Target: a lattice parameter a of 8.9536 Å for MgGe2PbN4 (Cm), within 0.0200 Å. The setting to vary is the pressure. All runs use MACE-MPA-0 in MACE. The search is limited to 0, 2.5, 5, 7.5 and 10 GPa. Runs cannot be made at any other setting.

A first calculation at 5 GPa gives 9.0341 Å. The value so far is too high. It is known that pressure usually shortens the lattice parameters. The next setting is therefore 7.5 GPa. It gives 8.9538 Å. That is close enough to 8.9536 Å. No further runs are needed.